The question addressed was which of 8 crystals of space group P6_3/mcm would have an effective hole mass of 1.854 mₑ with a tolerance of 0.070 mₑ. Calculations with PBEsol in VASP were performed on one candidate at a time.

The following table records the band gap of the candidates, taken from calculations made earlier.

| candidate | band gap (eV) |
|---|---|
| Ba5As3H | 0.4 |
| Rb2CO3 | 3.8 |
| Ca5As3H | 0.4 |
| Tl2CO3 | 0.4 |
| Sr5As3H | 0.6 |
| Cs2CO3 | 3.3 |
| Sr6GaAs5 | 0.5 |
| Sr6GaP5 | 0.7 |

In earlier results for crystals of space group P6_3/mcm, crystals whose band gap was larger mostly also had a larger effective hole mass. Candidates were chosen with this in mind. Starting with Ca5As3H, the calculation gave 0.173 mₑ. The value lay below the target, so the search moved to a larger band gap. For Cs2CO3, with 3.3 eV, the calculation gave 1.861 mₑ. This crystal matched the target of 1.854 mₑ, and the search ended after two runs.